For TaGe2Sb (R3m), the biaxial strain in the (0001) plane is varied until the mean nearest-neighbour distance is 2.6669 Å within 0.0020 Å. Each run is an r2SCAN calculation in GPAW 26.7.0. We can run at 0, +1, +2 and +3 %, nothing in between.

At 0 % the result is 2.6460 Å. Stretching a crystal usually moves its atoms apart. With the current value too low, that points to +2 %, which gives 2.6663 Å. Close enough to 2.6669 Å, and the search stops here.